For PbSeO3 (P2_1/m), which strain along [100] under uniaxial stress brings the effective hole mass to 1.972 mₑ, within 0.006 mₑ? We calculate it with rev-vdW-DF2, using VASP. Any run has to use one of -0.5, 0, +0.5 and +1 %. Settings in between are not available.

We start at 0 % and get 2.034 mₑ. That is too high. One run does not tell us which way to go, so we try −0.5 % next and get 1.971 mₑ. The result matches 1.972 mₑ within the tolerance, which ends the search after two runs.